**Search of crystals that contain aluminium for a given band gap**

Target: a band gap of 1.156 eV within 0.200 eV, among 17 crystals that contain aluminium. Each candidate is calculated in turn with G0W0@PBEsol in VASP. All calculations use structures relaxed earlier with PBE.

The table gives the mean atomic mass, already known, for every candidate.

| candidate | structure | mean atomic mass (u) |
|---|---|---|
| Al2O3 | R-3 | 20.4 |
| Al2AsP | P-4m2 | 40.0 |
| Al4AsP3 | P-43m | 34.5 |
| Al2In2As3P | Fmm2 | 67.4 |
| AlBiO3 | R3m | 56.8 |
| Y2ScAlN4 | I4/mmm | 38.2 |
| AlIn3P4 | Amm2 | 61.9 |
| NaAlO2 | R-3m | 20.5 |
| Ga3AlN4 | P3m1 | 36.5 |
| Al3BN4 | P3m1 | 18.5 |
| TaAlO4 | Cmmm | 45.3 |
| Al4AsP3 | P-4m2 | 34.5 |
| AlGa3O6 | R3 | 33.2 |
| AlGa2BP4 | Pm | 37.6 |
| GaAlAs2 | R3m | 61.6 |
| Al2Ga2AsP3 | Amm2 | 45.2 |
| Ga3AlN4 | P-43m | 36.5 |

The choice is guided by earlier results for crystals that contain aluminium: where the mean atomic mass is higher, the band gap is mostly smaller.

First candidate: Ga3AlN4 (P-43m), giving 3.374 eV. The result is too high, so AlBiO3 follows, with a higher mean atomic mass of 56.8 u. It yields 3.483 eV. Contrary to the rule of thumb, the value for AlBiO3 departs from the target. Other factors than mean atomic mass matter, and the search goes on. To bring the value down, Al2In2As3P with a higher mean atomic mass (67.4 u) is calculated next: 1.251 eV. The result is within the tolerance, and this crystal is the one sought.